The search covers 9 crystals that contain copper and seeks a bulk modulus of 166 GPa, within 6 GPa, using PET-OMat-S in UPET for one candidate after another. Each candidate already has a calculated formation energy from earlier work, listed here:

| candidate | structure | formation energy (eV/atom) |
|---|---|---|
| In2Cu2Te3S | C2 | -0.32 |
| Al6Co2CuPt3 | Pmm2 | -0.70 |
| NiCu3Pt2 | P-3m1 | -0.07 |
| CuRu3 | Cu3Au type | 0.36 |
| CoNiCu2 | Cmmm | 0.13 |
| AlGaCo2Cu2Ru2 | P4mm | -0.01 |
| GaCuAg | P3m1 | 0.03 |
| InCuAg4Sn2 | Pm | 0.02 |
| BaCu2S3 | Cmcm | -0.78 |

Among crystals that contain copper, a higher formation energy mostly goes with a higher bulk modulus, according to earlier results. The search uses this to choose candidates.

A calculation for GaCuAg, the first candidate, gives a bulk modulus of 91 GPa.

Too low. A candidate with a higher formation energy follows, namely CuRu3 at 0.36 eV/atom, and yields 246 GPa.

A linear estimate from the last two results places the target near a formation energy of 0.19 eV/atom. The closest candidate left is CoNiCu2, at 0.13 eV/atom, which yields 169 GPa.

The crystal therefore fits the target, which ends the search.